### Screening films that contain oxygen by electron affinity

We have been working through 12 films that contain oxygen to find one with an electron affinity of 5.50 eV, within 0.10 eV, by calculating the electron affinity of each candidate in turn with SCAN in VASP. The geometries entering these calculations come from an earlier relaxation with PBE.

As a starting point, the band gap of each candidate, obtained in earlier calculations, is given in the table below.

<table>
<tr><th>candidate</th><th>crystal structure</th><th>film</th><th>band gap (eV)</th></tr>
<tr><td>SnO2(0001)</td><td>P3_221</td><td>10.6 Å</td><td>2.08</td></tr>
<tr><td>In2O3(10-11)</td><td>R-3c</td><td>9.2 Å</td><td>1.24</td></tr>
<tr><td>Si2Ge3O10(001)</td><td>–</td><td>7 Å, Si at the surface</td><td>0.98</td></tr>
<tr><td>LaLu2ScO6(11-20)</td><td>–</td><td>8 Å, Sc at the surface</td><td>3.16</td></tr>
<tr><td>TiO2(001)</td><td>Pbcn</td><td>7.4 Å</td><td>2.48</td></tr>
<tr><td>CaWO4(001)</td><td>I4_1/a</td><td>8.6 Å</td><td>4.33</td></tr>
<tr><td>SiGeO4(001)</td><td>P2_1/c</td><td>9.4 Å</td><td>3.15</td></tr>
<tr><td>TiSnO4(010)</td><td>Cmmm</td><td>10.1 Å</td><td>1.93</td></tr>
<tr><td>LaLuO3(11-20)</td><td>P3m1</td><td>7.5 Å</td><td>3.32</td></tr>
<tr><td>AlGa3O6(100)</td><td>–</td><td>12 Å, Al at the surface</td><td>2.89</td></tr>
<tr><td>NbVO5(010)</td><td>Cm</td><td>9.3 Å</td><td>2.03</td></tr>
<tr><td>Si2N2O(110)</td><td>Cmc2_1</td><td>18.9 Å</td><td>4.19</td></tr>
</table>

Within films that contain oxygen, earlier results show the band gap and the electron affinity moving in opposite directions for the most part, with a larger band gap mostly meaning a smaller electron affinity, and this informed the order of the search.

The first candidate was SiGeO4(001), whose electron affinity came out as 4.40 eV. This is too low, so we turned next to a crystal with a smaller band gap, namely TiO2(001), whose band gap is 2.48 eV. It gave 4.50 eV. That was lower than wanted, so the search continued with TiSnO4(010), which has a smaller band gap at 1.93 eV. Its result was 5.57 eV. This is the crystal that was sought, so the search ended here after three runs.